Here we have 13 crystals of space group R3m, and we want the one whose band gap is 3.6 eV, give or take 0.1 eV. The band gap of each candidate gets calculated with HSE06 in the unnamed code, one after the other. Just so it's clear where the structures come from, they had been relaxed with PBEsol beforehand, not with the method used for these values.

For every candidate, we already know the mean atomic mass, listed here:

| candidate | mean atomic mass (u) |
|---|---|
| Hg5Te2Se2S | 144.82 |
| Al2GaIn2As5 | 72.79 |
| CdHgTeSe | 129.89 |
| Na4Sb4Se7S | 72.74 |
| BaSrTi2O6 | 41.67 |
| InBPN | 42.65 |
| Al2GaInBP5 | 40.42 |
| CuScO2 | 35.12 |
| CdPb3Te2Se2 | 143.39 |
| ScInCdO4 | 48.03 |
| Al2AsP | 39.96 |
| Y2AlGaN4 | 41.32 |
| ScBN2 | 20.95 |

We can lean on earlier results here. For crystals of space group R3m, a higher mean atomic mass mostly comes with a smaller band gap.

The first candidate is Al2AsP, and it gives 2.0 eV.

This undershoots. The search turns to ScBN2, whose mean atomic mass is lower at 20.95 u. The result is 3.6 eV.

That matches 3.6 eV, so the search ends here after two runs.